To find the share of N replaced by P at which Hf5CN4 (I4/m) has a density of 9.96 g/cm³ (within 0.20 g/cm³), calculations were run with PET-OMat-S using UPET. Calculations exist at 0, 25, 50, 75 and 100 %. Settings in between were not run.

The first run, at 25 %, gives 12.37 g/cm³. The result lies above the target. To learn which way to go, a second run is made at 50 %, giving 11.43 g/cm³. Following a straight line through the two most recent runs, the target would be met at roughly 89 %. At 100 %, the nearest setting, the result is 10.08 g/cm³. Since this falls within the tolerance, the search is complete.

The runs described above are summarised in the table below, in the order in which they were performed.

| share replaced (%) | density (g/cm³) |
|---|---|
| 25 | 12.37 |
| 50 | 11.43 |
| 100 | 10.08 |